Finding the pressure for a target density in GeSn3O8 (I-42m)

Calculations with PBEsol in the unnamed code are used to find a suitable pressure for GeSn3O8 (I-42m). The target is a density of 7.29 g/cm³. The tolerance is 0.03 g/cm³. The available settings are limited to 0, 5, 10 and 15 GPa.

The search starts at 0 GPa. The result is 7.09 g/cm³. The value so far is too low. Since pressure raises the density, the next setting is taken from the side this points to. That setting is 10 GPa. It gives 7.44 g/cm³. A straight line through the last two runs reaches the target at about 5.7 GPa. The nearest available setting is 5 GPa. The run at 5 GPa gives 7.27 g/cm³. The run at 5 GPa gives 7.27 g/cm³. This meets the target of 7.29 g/cm³. The search took three runs.

The following table summarizes every run. Rows follow the order in which the runs were made.

<table>
<tr><th>pressure (GPa)</th><th>density (g/cm³)</th></tr>
<tr><td>0</td><td>7.09</td></tr>
<tr><td>10</td><td>7.44</td></tr>
<tr><td>5</td><td>7.27</td></tr>
</table>